**Selecting among crystals of space group P3m1 that contain tellurium by maximum zone-centre phonon frequency without LO shift**

This memo describes a search among 16 crystals of space group P3m1 that contain tellurium for a crystal whose maximum zone-centre phonon frequency without LO shift is 184.9 cm⁻¹, within 10.0 cm⁻¹. Each candidate is calculated in turn with PET-OMat-S+D3(BJ) in UPET 0.3.1. The table below lists the mean nearest-neighbour distance of every candidate, taken from earlier calculations.

```json
[
  {"candidate": "Mo2TeS3", "mean nearest-neighbour distance (Å)": 2.46},
  {"candidate": "Ga2In2TeSe3", "mean nearest-neighbour distance (Å)": 2.61},
  {"candidate": "Mg3TeSeS", "mean nearest-neighbour distance (Å)": 2.55},
  {"candidate": "Zn2HgTe3", "mean nearest-neighbour distance (Å)": 2.67},
  {"candidate": "BaBeTe2", "mean nearest-neighbour distance (Å)": 2.66},
  {"candidate": "Bi6TeSe5", "mean nearest-neighbour distance (Å)": 2.96},
  {"candidate": "Ga3InTe2Se2", "mean nearest-neighbour distance (Å)": 2.59},
  {"candidate": "ScCuTe2", "mean nearest-neighbour distance (Å)": 2.62},
  {"candidate": "WMoTeS3", "mean nearest-neighbour distance (Å)": 2.46},
  {"candidate": "Al8Te4Se3S", "mean nearest-neighbour distance (Å)": 2.54},
  {"candidate": "Hg6Te2Se3S", "mean nearest-neighbour distance (Å)": 2.68},
  {"candidate": "Ga7InTe3Se5", "mean nearest-neighbour distance (Å)": 2.53},
  {"candidate": "ZnCdHgTe3", "mean nearest-neighbour distance (Å)": 2.74},
  {"candidate": "In8Te3Se3S2", "mean nearest-neighbour distance (Å)": 2.71},
  {"candidate": "Zn3Cd3Te5S", "mean nearest-neighbour distance (Å)": 2.63},
  {"candidate": "Al3Ga5Te8", "mean nearest-neighbour distance (Å)": 2.58}
]
```

Since earlier results for crystals of space group P3m1 that contain tellurium mostly pair a larger mean nearest-neighbour distance with a lower maximum zone-centre phonon frequency without LO shift, the mean nearest-neighbour distance of each candidate serves as a guide to its maximum zone-centre phonon frequency without LO shift.

A first calculation for Ga7InTe3Se5 gives a maximum zone-centre phonon frequency without LO shift of 287.4 cm⁻¹.

That is too high. A candidate with a larger mean nearest-neighbour distance is needed, so BaBeTe2 (2.66 Å) comes next and gives 426.7 cm⁻¹.

The result for BaBeTe2 moved away from the target, against the rule of thumb, so the mean nearest-neighbour distance does not settle the matter on its own. The search continues. Since the value is too high, the next choice is Bi6TeSe5, with a larger mean nearest-neighbour distance of 2.96 Å. The result is 166.5 cm⁻¹.

That is too low. A candidate with a smaller mean nearest-neighbour distance is needed, so In8Te3Se3S2 (2.71 Å) comes next and gives 238.1 cm⁻¹.

Since the value is too high, the next choice is ZnCdHgTe3, with a larger mean nearest-neighbour distance of 2.74 Å. The result is 184.4 cm⁻¹.

The result lies within the tolerance, which makes this the crystal the search set out to find.